**Candidates from point defects in crystals that contain nitrogen for a given defect formation energy**

Target: a defect formation energy of 6.6 eV, within 0.3 eV, for one of 11 point defects in crystals that contain nitrogen. Calculations are done one at a time with r2SCAN+D3(BJ) in the unnamed plane-wave code. Earlier calculations give the outward shift of the neighbours of each candidate:

| candidate | crystal structure | defect | mean outward shift of neighbours (Å) |
|---|---|---|---|
| Al2GaInN4 | I-4 | Ga vacancy, cell of 39 atoms | 0.261 |
| Nb3CN2 | P-6m2 | C vacancy, cell of 23 atoms | 0.031 |
| GaIn3N4 | R3m | N vacancy (site 1 of 4), cell of 31 atoms | −0.074 |
| Ga6As3P2N | Cm | P-on-As antisite (site 1 of 3), cell of 36 atoms | −0.059 |
| Ga4PN3 | P-43m | P vacancy, cell of 63 atoms | −0.195 |
| ZrHf2N4 | Cmcm | N vacancy (next to 3 Hf and 2 Zr), cell of 41 atoms | 0.080 |
| WN | wurtzite | W vacancy, cell of 35 atoms | 0.053 |
| AlBN2 | Pmc2_1 | N vacancy (next to 2 Al and 2 B), cell of 63 atoms | 0.007 |
| KMgScN2 | P-4m2 | Mg vacancy, cell of 39 atoms | 0.162 |
| AlIn5N6 | P3m1 | In vacancy (site 1 of 5), cell of 35 atoms | 0.178 |
| Hf3CN2 | I4/mmm | N-on-C antisite, cell of 30 atoms | 0.015 |

Earlier results for point defects in crystals that contain nitrogen show that those with a larger outward shift of the neighbours mostly have a higher defect formation energy. This guides the choice.

First candidate: the N vacancy in ZrHf2N4, with a defect formation energy of 3.3 eV. To bring the value up, the Ga vacancy in Al2GaInN4 is chosen (outward shift of the neighbours 0.261 Å, larger). Result: 7.5 eV. Drawing a straight line through the two latest points gives an outward shift of the neighbours of roughly 0.222 Å. The In vacancy in AlIn5N6, with 0.178 Å, is nearest and yields 6.8 eV. The value for the In vacancy in AlIn5N6, 6.8 eV, meets the target.